**NiRuSi4 (R-3m): finding the right pressure for a target density**

Task: tune the pressure until NiRuSi4 (R-3m) has a density of 5.400 g/cm³, within 0.010 g/cm³. All runs are MACE-MPA-0 in MACE 0.3.16. The available settings are limited to 0, 2.5, 5 and 7.5 GPa, and the answer must be sought among these.

At 0 GPa the first run comes out at 5.239 g/cm³.

The value so far is too low. Since pressure raises the density, the next run uses 2.5 GPa, which gives 5.323 g/cm³.

A straight line through the last two runs hits the target at about 4.8 GPa. The nearest available setting is 5 GPa, which gives 5.402 g/cm³.

This falls within the tolerance of the target, and the search ends after three runs.